At which thickness of a film with (100) faces does the mean nearest-neighbour distance of ZnSiN2 (Pna2_1) reach 1.71 Å, within 0.01 Å? We answer this with r2SCAN calculations in VASP 6.6.1. The available settings are 5.2, 7.9, 10.5 and 13.1 Å. Runs at any other setting are not possible.

The first run, at 10.5 Å, gives 1.76 Å. This lies above the target. A second run at 7.9 Å shows the direction. It gives 1.74 Å. The last step went the right way, but not far enough. So we go on to 5.2 Å. It gives 1.71 Å. It is within the tolerance. So three runs were enough to reach the target.